**Finding the biaxial strain in the (001) plane at which TiO2 (P4_2/mnm) reaches a target density**

The aim is the biaxial strain in the (001) plane that brings the density of TiO2 (P4_2/mnm) to 4.345 g/cm³, within 0.010 g/cm³. Calculations with PBEsol in VASP answer this. Calculations are available only at -1.2, 0, +1.2 and +2.4 %.

A first run at 0 % gives 4.271 g/cm³. As stretching a crystal usually lowers its density and the result so far is too low, the search moves to -1.2 %, giving 4.339 g/cm³. At -1.2 %, the result of 4.339 g/cm³ meets the target. The search took two runs.